Screening crystals of space group R-3m for a target volume per atom

Which of 10 crystals of space group R-3m has a volume per atom of 23.51 Å³, within 0.60 Å³? To answer this, the volume per atom of one candidate after another is calculated with PBEsol in GPAW 26.7.0.

The following table lists the candidates together with their known mean atomic mass.

```
candidate	mean atomic mass (u)
Al4CuRu	45.4
HgCN2	60.2
Ga2SbCl	74.2
TiSn3Se8	86.3
NbVC2	42.0
NbSnH4	35.9
TaNbW2Mo4	128.2
SrCd2As2	92.5
FeCo	57.4
Al2Cu5Ag	59.9
```

The search is guided by a trend seen in earlier results for crystals of space group R-3m, where a higher mean atomic mass mostly comes with a larger volume per atom.

The search starts with Al2Cu5Ag. Its calculated volume per atom is 12.84 Å³. To raise the value toward the target, we move to a higher mean atomic mass with SrCd2As2, whose mean atomic mass is 92.5 u. Its result is 25.63 Å³. Joining the last two results with a straight line points to a mean atomic mass of about 87.1 u. Among those still untried, TiSn3Se8 (86.3 u) is nearest, and its result is 25.20 Å³. A straight line through the last two results puts the target at a mean atomic mass of about 61.9 u. Of the candidates left, HgCN2 (60.2 u) comes nearest, and it gave 13.90 Å³. A straight line through the last two results puts the target at a mean atomic mass of about 82.4 u. Of the crystals left, Ga2SbCl comes nearest (74.2 u), and it gives 23.84 Å³. This crystal is therefore the one that was looked for, and the search ends here.